To find which of 11 crystals of space group Cm has a minimum direct gap of 1.830 eV within 0.100 eV, we run RPBE calculations in GPAW 26.7.0, one candidate at a time. The geometries were taken from an earlier relaxation carried out with PBE.

The mean atomic mass is already known for each candidate and is listed below.

```
candidate,mean atomic mass (u)
ScGaO3,32.54
ZrHfPb2O6,78.01
K4P3Br3,48.90
Si2Ge,42.93
SiGe2PbS5,60.09
Ge3TeSeS,76.09
ScAlGaInN4,39.06
MgSn5O6,59.49
Sc2TiSiO7,25.26
YGa2InO6,43.92
Pb3TeSeS,143.37
```

The choice is guided by earlier results for crystals of space group Cm: those whose mean atomic mass is higher mostly have a minimum direct gap that is smaller.

First up is ScGaO3, which gives 2.872 eV. Too high, so a higher mean atomic mass is called for. The next choice is MgSn5O6, at 59.49 u, and it yields 1.708 eV. The value falls short, so we move to K4P3Br3, with a lower mean atomic mass of 48.90 u, and obtain 1.947 eV. Taken together, the results and the rule behind the search suggest that the wanted crystal has a mean atomic mass somewhere between 48.90 u and 59.49 u. Among the candidates not yet tried, there is none in that range, and so the search closes without a match. Of everything computed, K4P3Br3's 1.947 eV came nearest.